Target: a band gap of 0.698 eV for Bi2TeSe2 (single layer), within 0.010 eV. Calculations with PBEsol in VASP search over share of Bi replaced by Sb. Structural relaxation used a different method, PBE. Only the settings 0, 33.3, 50, 83.3 and 100 % are available for runs.

The search starts at 0 % and gets 1.015 eV. The first run used the extreme setting and gave a value that is too high, so only settings on one side remain. The next is 50 %, which gives 0.793 eV. A linear estimate from the last two runs puts the target near 71 %. The closest setting, 83.3 %, yields 0.734 eV. The step helped but fell short. A run further on, at 100 %, yields 0.698 eV. With 0.698 eV at 100 %, the target of 0.698 eV is met after four runs.